This section locates, by PBEsol calculations in VASP, the strain along [1-100] under uniaxial stress for which the uniaxial stress of Al6C3N2 (R-3m) equals 1.0 GPa within 0.2 GPa. Calculations are available only at -1, -0.5, +0.5 and +1 %.

At -1 %, the first calculation yields -2.4 GPa. The value so far is too low. Since more stretching needs more tensile stress, the next run used +0.5 %, which gave 1.1 GPa. The target of 1.0 GPa is thus met within the tolerance, and the search stops here. Exactly 1.0 GPa would follow at about +0.457 %, by interpolation between the runs.